Searching silicon-doped crystals for a target substitution energy

The question here is which of the 12 silicon-doped crystals comes to a substitution energy of 1.46 eV, to within 0.10 eV. Calculations are done one candidate at a time, with PBE in CP2K 2026.2.

Values of change in volume per atom from earlier calculations are listed for every candidate below.

```
candidate	crystal structure	defect	change in volume (%)
Cs2AgBiCl6	Fm-3m	Si-doped, cell of 40 atoms	-2.39
Cu3SbSe4	I-42m	Si-doped, cell of 32 atoms	-2.71
Ge2Sn	P3m1	Si-doped, cell of 24 atoms	-0.61
Al2SbP	R3m	Si-doped, cell of 28 atoms	-2.24
Lu4P2S3	P-6m2	Si-doped, cell of 27 atoms	1.23
Y2PCl3	P4/mmm	Si-doped, cell of 24 atoms	1.29
RuAs2	Pnnm	Si-doped, cell of 24 atoms	-0.42
ScAlGa2N4	P-42m	Si-doped, cell of 32 atoms	-0.63
YPtBi	half-Heusler	Si-doped, cell of 24 atoms	-1.79
Na3AsS4	I-43m	Si-doped, cell of 32 atoms	-1.18
PbF2	fluorite	Si-doped, cell of 24 atoms	4.20
AlInCdO4	R3m	Si-doped, cell of 28 atoms	0.30
```

The choice was guided by earlier results for silicon-doped crystals: where the change in volume per atom is larger, the substitution energy is mostly higher as well.

Si-doped YPtBi is calculated first and gives 0.41 eV.

With the result too low, the next choice is Si-doped AlInCdO4, which has a larger change in volume per atom (0.30 %). The calculation gives 1.40 eV.

Si-doped AlInCdO4 meets the target with 1.40 eV, after two runs.